The aim is to find, among 10 point defects in crystals that contain titanium, a crystal whose substitution energy is -2.911 eV, to within 0.100 eV. Candidates are calculated one after the other using MACE-MPA-0 in MACE 0.3.16.

Here are the candidates together with their change in volume per atom, as found in earlier calculations.

```
candidate  crystal structure                      defect  change in volume (%)
Ba2ZrTiO6              Fm-3m  Hf-doped, cell of 40 atoms                 -0.45
TiSiC2                  P3m1   N-doped, cell of 48 atoms                 -0.28
Hf3TiO8                I-42m  Bi-doped, cell of 24 atoms                  4.65
SrTiO3                I4/mcm  Ce-doped, cell of 40 atoms                  4.06
Ti4NbRu5                P4/m  Ta-doped, cell of 30 atoms                  0.53
TiNbCo4                F-43m  Al-doped, cell of 24 atoms                  0.81
ZrTiN2                  R-3m   O-doped, cell of 32 atoms                  0.29
Zr2HfTiN2               Amm2   S-doped, cell of 24 atoms                  3.45
ZrTiSi4                 Amm2  Sb-doped, cell of 30 atoms                  2.07
HfTiS4                    Pc  Cl-doped, cell of 24 atoms                  1.03
```

As a guide, earlier results show that point defects in crystals that contain titanium with a larger change in volume per atom mostly have a higher substitution energy.

A first calculation for S-doped Zr2HfTiN2 yields a substitution energy of 1.244 eV. Too high. Moving to a smaller change in volume per atom, the next choice is Al-doped TiNbCo4 (0.81 %), which yields -0.735 eV. That is too high, so the next candidate has a smaller change in volume per atom: N-doped TiSiC2, with -0.28 %. It gives -2.844 eV. This crystal is within the tolerance, and the search is complete.